## The formation energy of crystals that contain sulfur and how to select by it

In this exercise we search among 9 crystals that contain sulfur for one whose formation energy is -0.331 eV/atom within 0.020 eV/atom. Each candidate is calculated in turn with mBEEF in VASP. The mean atomic mass is already known for every candidate and is listed in the table below.

```
candidate,structure,mean atomic mass (u)
Sn2SeS3,R-3m,68.8
Al2CS,P-4m2,24.5
GaAg2BS4,I-4,53.1
HfSnS4,I-4,70.9
GaAg2BSe2S2,C2,64.8
SnS2,Fd-3m,60.9
PbSeS,P4/mbm,106.1
Sn4Se7S,R3m,88.3
Sr2MgS3,P-3m1,49.3
```

Among crystals that contain sulfur, earlier results show that a higher mean atomic mass mostly goes with a higher formation energy. This trend helps us decide which candidate to try next.

The first candidate is GaAg2BS4, and its formation energy comes out as -0.445 eV/atom. The value lies below the target, so the next candidate should have a higher mean atomic mass. We take SnS2, with 60.9 u, and obtain -0.426 eV/atom. The straight line through the two latest results meets the target at a mean atomic mass of about 99.9 u. Among the remaining crystals PbSeS, with 106.1 u, is closest, and its result is -0.274 eV/atom. A straight line through the last two results puts the target at a mean atomic mass of about 89.1 u. Of the candidates left, Sn4Se7S comes nearest with 88.3 u, and it gives -0.326 eV/atom. This crystal is therefore the one we were looking for.